Finding the biaxial strain in the (001) plane that gives ScN (rock salt) the density I want

The aim is to locate the biaxial strain in the (001) plane for which the density of ScN (rock salt) comes to 4.362 g/cm³ within 0.007 g/cm³, using PBEsol in CP2K 2026.2. Only -0.5, 0, +0.5 and +1 % are available as settings for the runs.

The first run, at 0 %, gives 4.381 g/cm³. The value so far is too high, and since stretching a crystal usually lowers its density, the next setting to try is +0.5 %, which gives 4.348 g/cm³. The search ends without a match. Between 0 % and +0.5 %, two adjacent settings, the result passes through 4.362 g/cm³, but neither falls within the tolerance. The nearer of the two is +0.5 %, giving 4.348 g/cm³, and a linear estimate places the target near +0.29 %.